We search 11 crystals of space group R-3m for a formation energy of -0.973 eV/atom within 0.090 eV/atom, calculating each candidate separately with MACE-MPA-0 in MACE.

The following table lists the mean nearest-neighbour distance for each candidate, taken from earlier calculations.

<table>
<tr><th>candidate</th><th>mean nearest-neighbour distance (Å)</th></tr>
<tr><td>ZnCu</td><td>2.617</td></tr>
<tr><td>TiTa3</td><td>2.850</td></tr>
<tr><td>Ni4Pd</td><td>2.491</td></tr>
<tr><td>W4Mo</td><td>2.744</td></tr>
<tr><td>CaZnO2</td><td>2.265</td></tr>
<tr><td>TaNb2VN4</td><td>2.147</td></tr>
<tr><td>CaLaPO</td><td>2.503</td></tr>
<tr><td>NbCrN2</td><td>2.096</td></tr>
<tr><td>Al6Ni</td><td>2.677</td></tr>
<tr><td>Cd7Se5S2</td><td>2.827</td></tr>
<tr><td>Zn2GaIn3O8</td><td>2.070</td></tr>
</table>

For crystals of space group R-3m, earlier results link a larger mean nearest-neighbour distance to a higher formation energy in most cases, and the choice of the next candidate follows this trend.

The search begins with Zn2GaIn3O8, which gives -1.712 eV/atom.

The result falls short of the target. We pick TaNb2VN4, with a larger mean nearest-neighbour distance of 2.147 Å, and obtain -0.942 eV/atom.

This crystal reaches the target of -0.973 eV/atom within the tolerance, and the search stops.